Identification of a crystal with a specified formation energy among crystals of space group Cm

Among 16 crystals of space group Cm, one with a formation energy of -0.52 eV/atom, within 0.07 eV/atom, is sought. The formation energy is calculated for one candidate at a time at the PBE level with VASP.

The volume per atom of each candidate, as known from earlier calculations, is listed in the following table.

| candidate | volume per atom (Å³) |
|---|---|
| YSc4Al2InN8 | 14.12 |
| Ge2SnTe3 | 30.27 |
| Al2InSbAs2 | 27.50 |
| Al3GaB2As4P2 | 19.10 |
| Mg3In2SiO8 | 11.71 |
| Ga3In3Sb4As2 | 30.87 |
| Mn6Fe7Mo4C5 | 10.39 |
| Ga7InAs3P5 | 22.56 |
| Zr4HfC2N3 | 12.42 |
| MgIn2Cd2SiO8 | 13.12 |
| Al3In5N8 | 13.80 |
| Ga3In3SbAs5 | 27.62 |
| Hf2TaVC2 | 14.41 |
| Si3Ge5SnPb | 25.34 |
| Ge2Sb2Te3Se2 | 30.81 |
| BiSb3Te3Se3 | 32.64 |

Candidates are selected on the basis that, for crystals of space group Cm, earlier results mostly link a larger volume per atom with a higher formation energy.

1. The first candidate, Ge2SnTe3, yields a formation energy of -0.14 eV/atom.
2. As the result is too high, Si3Ge5SnPb is calculated next, its volume per atom of 25.34 Å³ being smaller. It yields 0.12 eV/atom.
3. The value obtained for Si3Ge5SnPb does not follow the expected trend, suggesting that factors other than volume per atom play a role. Further candidates are calculated. A smaller volume per atom is sought next because the value is too high, and Al3GaB2As4P2, with a volume per atom of 19.10 Å³, gives -0.21 eV/atom.
4. From a straight line through the two most recent results, a volume per atom of about 13.24 Å³ is expected to meet the target. MgIn2Cd2SiO8 (13.12 Å³) comes closest among those left and gives -1.76 eV/atom.
5. As the result is too low, Hf2TaVC2 is calculated next, its volume per atom of 14.41 Å³ being larger. It yields -0.56 eV/atom.

This result is within the tolerance, so this crystal was identified as the one sought.